Searching crystals of space group I4mm for a given effective electron mass

Among 14 crystals of space group I4mm, I looked for one with an effective electron mass of 1.0 mₑ, within 0.1 mₑ, calculating one at a time with PBE in VASP. Earlier calculations already give the band gap of every candidate, listed below.

| candidate | band gap (eV) |
|---|---|
| LaYZnO4 | 0.735 |
| MgPb4Se4S | 0.736 |
| La3LuCl4O4 | 4.179 |
| La3YCl4O4 | 4.200 |
| SrZr2PbO6 | 3.348 |
| CaYScO4 | 3.470 |
| TaNbO5 | 1.320 |
| SrYGaO4 | 3.757 |
| CaLaAlO4 | 3.050 |
| LaYMgO4 | 2.829 |
| Li6PbO5 | 1.611 |
| Li3AgBrCl3 | 2.354 |
| ZrHfPb2O6 | 2.253 |
| CaLaScO4 | 3.475 |

Earlier results for crystals of space group I4mm show that those with a larger band gap mostly have a larger effective electron mass as well, so I used that to guide the choice.

I started with LaYMgO4, which gave 0.6 mₑ.

Too low, so I picked La3LuCl4O4, whose band gap of 4.179 eV is larger. Its result was 1.0 mₑ.

This one fits, and the search ended after two runs.